## Strain along [001] under uniaxial stress needed for a given maximum zone-centre phonon frequency without LO shift in C (diamond)

Question: at which strain along [001] under uniaxial stress does the maximum zone-centre phonon frequency without LO shift of C (diamond) reach 1295 cm⁻¹, within 1 cm⁻¹? Calculations with PBE in CP2K 2026.2 answer it. Runs are possible only at the following settings: -0.8, 0, +0.8 and +1.6 %.

The first run, at 0 %, gives 1301 cm⁻¹. This is too high, and one run does not show which way to go. A second run at +0.8 % gives 1295 cm⁻¹. This matches the target of 1295 cm⁻¹ within the tolerance, so the search ends after two runs.